Which of these 10 crystals that contain tantalum has a band gap of 3.352 eV, within 0.100 eV? Each candidate is calculated in turn, with PBE in CP2K. Structures: relaxed first with PBEsol, a separate method.

Known beforehand: the mean atomic mass of every candidate.

| candidate | structure | mean atomic mass (u) |
|---|---|---|
| TaNb2AsO10 | P-4 | 43 |
| ZrTa2IrSi4 | Pm | 95 |
| Y2TaNbO8 | C222 | 48 |
| LaYTa2O8 | C2 | 60 |
| LiTa2CuO6 | R-3 | 53 |
| Sr2ScTaO6 | P4/mmm | 50 |
| ScTaSn2O6 | Fm-3m | 56 |
| Ta3CN2 | Imm2 | 97 |
| La3Y3TaNbS14 | P1 | 64 |
| ScTaNbAlO8 | P2 | 39 |

The choice rests on earlier results for crystals that contain tantalum. In these, the band gap mostly falls as the mean atomic mass rises. La3Y3TaNbS14 is calculated first. It gives 0.984 eV. The value falls short. The choice moves to a lower mean atomic mass: ScTaNbAlO8, at 39 u. It gives 3.303 eV. The result is within the tolerance. The search ends with this crystal.